# Finding the biaxial strain in the (10-10) plane that gives SiC (R3m) the wanted volume per atom

We seek the biaxial strain in the (10-10) plane at which SiC (R3m) attains a volume per atom of 10.76 Å³ to within 0.02 Å³, determining it through PET-MAD-S 1.6 calculations in UPET. Calculations are available only at 0, +0.8, +1.6 and +2.4 %, so the answer has to be drawn from these settings.

The first run, at 0 %, gives 10.35 Å³. The result so far was too low, and since stretching a crystal usually gives it more volume, the next run used +1.6 %, which gave 10.62 Å³. Drawing a straight line through the last two points suggests roughly +2.43 %, so the run is made at the nearest setting, +2.4 %, which yields 10.76 Å³. Since this meets the target of 10.76 Å³ within the tolerance, the search ended here, having required three runs in all.